Which of 9 crystals that contain molybdenum comes to a volume per atom of 25.0 Å³, within 0.5 Å³, was determined through successive rev-vdW-DF2 calculations in VASP, one candidate per run. The following table lists the candidates with their previously known mean atomic masses.

| candidate | mean atomic mass (u) |
|---|---|
| Mo2GeSnTe6 (R3) | 114.88 |
| MoN (NiAs type) | 54.98 |
| MoAsI (P-6m2) | 99.26 |
| TaMoTe2Se2 (P-6m2) | 115.01 |
| PtMoS4 (C2/m) | 69.88 |
| TaMoTe3Se (P-3m1) | 123.11 |
| ReMo3Te8 (Imm2) | 124.57 |
| MoO3 (P2_1/m) | 35.99 |
| WMoTe2Se2 (P3m1) | 115.49 |

Earlier results for crystals that contain molybdenum show that those with a higher mean atomic mass mostly have a larger volume per atom, and this trend guided the choice. A calculation for MoO3, the first candidate, yields 12.8 Å³. Too low a value calls for a higher mean atomic mass, so MoAsI, with 99.26 u, follows and gives 21.6 Å³. A straight line through the last two results puts the target at a mean atomic mass of about 123.71 u. Of the remaining candidates, TaMoTe3Se comes closest with 123.11 u, and it gives 24.8 Å³. This crystal is therefore the one that was sought, and the search ended there.